The aim is to identify, among 12 films with (10-10) faces, one with a surface energy of 2.12 J/m² within 0.07 J/m², and to this end the candidates are calculated one at a time with SevenNet-0 in SevenNet. Earlier calculations have already provided the mean nearest-neighbour distance for every candidate, and these values are collected below.

| candidate | crystal structure | film | mean nearest-neighbour distance (Å) |
|---|---|---|---|
| ThAlRh(10-10) | P-62m | 12.3 Å | 2.726 |
| Ti3CN2(10-10) | P-3m1 | 10.5 Å | 2.026 |
| MoC(10-10) | NiAs type | 7.6 Å | 2.147 |
| PtPb(10-10) | NiAs type | 14.9 Å | 2.823 |
| VP(10-10) | NiAs type | 8.0 Å | 2.354 |
| FeNi(10-10) | R-3m | 4.3 Å | 2.418 |
| CdPb2SeS2(10-10) | P-3m1 | 10.7 Å | 2.742 |
| Zr2HfN3(10-10) | P-3m1 | 11.1 Å | 2.188 |
| CrMoC2(10-10) | P-3m1 | 9.7 Å | 2.039 |
| Cu3Sn(10-10) | P6_3/mmc | 9.7 Å | 2.581 |
| Sc2AlN3(10-10) | P-3m1 | 5.4 Å | 1.957 |
| HfN(10-10) | NiAs type | 5.4 Å | 2.205 |

Among films with (10-10) faces, a larger mean nearest-neighbour distance has mostly gone together with a lower surface energy in earlier results, which provides a guide for the search. The search opens with ThAlRh(10-10), for which the surface energy comes to 1.06 J/m². Since this is too low, a crystal with a smaller mean nearest-neighbour distance is taken next: VP(10-10), with a mean nearest-neighbour distance of 2.354 Å, which gives 1.38 J/m². The result is too low, so a candidate with a smaller mean nearest-neighbour distance is needed, and CrMoC2(10-10), at 2.039 Å, gives 1.49 J/m². With the value too low, the next choice is Sc2AlN3(10-10), which has a smaller mean nearest-neighbour distance of 1.957 Å and gives 2.14 J/m². This crystal thus meets the target of 2.12 J/m², which concludes the search.